## The density of crystals that contain yttrium: a targeted search

The question is which of 10 crystals that contain yttrium has a density of 7.4 g/cm³, within 0.2 g/cm³. We calculate the density for one candidate at a time, with WC in GPAW 26.7.0.

We already know the mean atomic mass of all candidates, as listed here.

| candidate | structure | mean atomic mass (u) |
|---|---|---|
| YPb3 | Cu3Au type | 177.63 |
| YB2 | P6/mmm | 36.84 |
| YGaO3 | R-3c | 41.33 |
| YAl2N3 | P-3m1 | 30.82 |
| YZn | CsCl type | 77.14 |
| Y6AlPbC2 | P4/mmm | 79.16 |
| YAlGa2N4 | P-42m | 38.92 |
| YAlAs2 | P4/mmm | 66.43 |
| YNiBi | half-Heusler | 118.86 |
| YSe | rock salt | 83.94 |

The choice is guided by earlier results for crystals that contain yttrium. In those, crystals with a higher mean atomic mass mostly show a higher density.

For YZn, the first candidate, the density is 5.9 g/cm³. The result is below the target. We therefore choose a candidate with a higher mean atomic mass, namely YNiBi (118.86 u), and obtain 9.1 g/cm³. A straight line through the last two results puts the target at a mean atomic mass of about 96.70 u. Of the remaining candidates, YSe (83.94 u) comes nearest. It gives 6.0 g/cm³. At this point the protocol stops. The rule we followed, together with the results collected so far, places the mean atomic mass of the wanted crystal between 83.94 u and 118.86 u. No candidate that remains untried has a mean atomic mass in that interval. The nearest value we obtained was 6.0 g/cm³, for YSe.